Candidates are 14 films that contain indium. Want surface energy at 0.43 J/m², within 0.08 J/m². PBEsol in Quantum ESPRESSO 7.5, one at a time.

Below is the mean nearest-neighbour distance for every candidate, taken from earlier calculations.

| candidate | crystal structure | film | mean nearest-neighbour distance (Å) |
|---|---|---|---|
| Sc3In2N5(100) | C2/m | 4.7 Å | 2.053 |
| Sc2AlIn2N5(100) | C2/m | 4.6 Å | 2.073 |
| In2NiCu2Au(11-20) | P3m1 | 4.4 Å | 2.550 |
| AlIn2As3(100) | I-4m2 | 4.2 Å | 2.506 |
| InHg2(100) | I4/mmm | 3.7 Å | 3.131 |
| InSb(110) | zinc blende | 9.2 Å | 2.811 |
| In2O3(0001) | R-3c | 14.5 Å | 2.090 |
| Li2InPd(110) | F-43m | 4.5 Å | 2.641 |
| InN(001) | rock salt | 4.6 Å | 2.289 |
| GaInO3(001) | C2/m | 5.9 Å | 1.889 |
| In4Au(110) | Ccce | 8.3 Å | 2.769 |
| AlIn2P3(010) | Imm2 | 6.1 Å | 2.438 |
| In2Ag(101) | I4/mcm | 6.5 Å | 2.823 |
| Ti2InN3(10-10) | P-3m1 | 8.0 Å | 1.930 |

We pick using a trend seen before in films that contain indium. Those with a larger mean nearest-neighbour distance mostly have a lower surface energy. The trend is not assumed beyond films that contain indium. Ti2InN3(10-10) first. Result: 1.67 J/m². Over target, so larger mean nearest-neighbour distance next. Candidate In2NiCu2Au(11-20), mean nearest-neighbour distance 2.550 Å. Result: 1.01 J/m². Linear estimate: mean nearest-neighbour distance near 3.095 Å. Nearest remaining candidate is InHg2(100), at 3.131 Å. Got 0.49 J/m². This is the crystal we were looking for. The search ends.